### The volume per atom of TaV2W3 (Cmmm) and the strain along [100] under uniaxial stress needed to reach a given value

We now ask at which strain along [100] under uniaxial stress the volume per atom of TaV2W3 (Cmmm) reaches 15.598 Å³, to within 0.007 Å³, and we answer this with calculations using PET-OMat-S in UPET 0.3.1. The calculations, however, can be carried out only at -1.5, -0.75, 0, +0.75 and +1.5 %, so any answer has to come from among these settings.

At +0.75 %, the first calculation gives a value of 15.630 Å³.

We know that stretching a crystal usually gives it more volume. With the current value too high, this points us toward 0 %, and the run there gives 15.594 Å³.

The result therefore lies close enough to the target of 15.598 Å³, and we stop after two runs.